We looked for the biaxial strain in the (0001) plane that brings the density of C (R-3m) to 2.33 g/cm³ (tolerance 0.01 g/cm³), calculating with r2SCAN+rVV10 in VASP 6.6.1. Calculations can only be run at the following settings: -2, -1, 0, +1 and +2 %.

We started at +2 %, which gives 2.18 g/cm³.
Because stretching a crystal usually lowers its density, a result that is too low calls for a move towards +1 %. That run gives 2.23 g/cm³.
A straight line through the last two runs reaches the target at about -1.0 %. The nearest available setting is -1 %, which gives 2.33 g/cm³.
That falls within the tolerance, which ends the search after three runs.

The full sequence of runs is set out below in the order in which they were made.

| strain (%) | density (g/cm³) |
|---|---|
| 2 | 2.18 |
| 1 | 2.23 |
| -1 | 2.33 |